For CoNiRuSi6 (Imm2), we search for the biaxial strain in the (001) plane that yields an in-plane stress of 1.1 GPa, allowing a deviation of 0.2 GPa. Each trial is a calculation with PET-OMat-S in UPET. For this question we are restricted to runs at -1, -0.5, +0.5 and +1 %.

A first calculation at +1 % returns 1.9 GPa. The result up to this point is too high. It is known that more stretching needs more tensile stress, so the setting has to be shifted accordingly, and with -0.5 % the calculation gives -1.2 GPa.

From the last two points, a straight line hits the target at about +0.61 %. Running at +0.5 %, as close as the settings allow, yields 1.0 GPa. Since this is within the tolerance, no further runs are needed, and the search ends after three runs.